In this example we search 10 films that contain selenium for an ionisation energy of 5.90 eV, allowing 0.05 eV, and we calculate the ionisation energy of one candidate at a time with PBE in VASP 6.6.1. Each candidate's mean nearest-neighbour distance is already available from earlier calculations, and the table below sets these values out.

| candidate | crystal structure | film | mean nearest-neighbour distance (Å) |
|---|---|---|---|
| MgZnSe2(10-10) | P6_3mc | 7.2 Å | 2.4567 |
| Hg5Te3Se2(100) | Imm2 | 9.2 Å | 2.7024 |
| MgHg2SeS2(11-20) | P3m1 | 4.3 Å | 2.4225 |
| InCuSeS(11-20) | P3m1 | 6.0 Å | 2.3839 |
| Cd3TeSe2(110) | – | 13 Å, Te at the surface | 2.6726 |
| MgCd4Se5(11-20) | R3m | 6.5 Å | 2.6085 |
| Pb4SeS3(10-10) | R-3m | 4.9 Å | 2.7784 |
| ZnHg2Te2Se(100) | I-4m2 | 4.5 Å | 2.6284 |
| PbSe(001) | rock salt | 18.6 Å | 2.9372 |
| Zn5Te3Se2(11-20) | R3m | 8.5 Å | 2.5315 |

Within films that contain selenium, earlier results show that a lower ionisation energy is mostly found together with a larger mean nearest-neighbour distance, and we let this guide the choice.

Beginning with ZnHg2Te2Se(100), we find an ionisation energy of 5.18 eV.

As the last result is too low, we pick MgHg2SeS2(11-20), whose mean nearest-neighbour distance of 2.4225 Å is smaller, and find 5.93 eV.

That falls within the tolerance, so the search ends here with this crystal after two runs.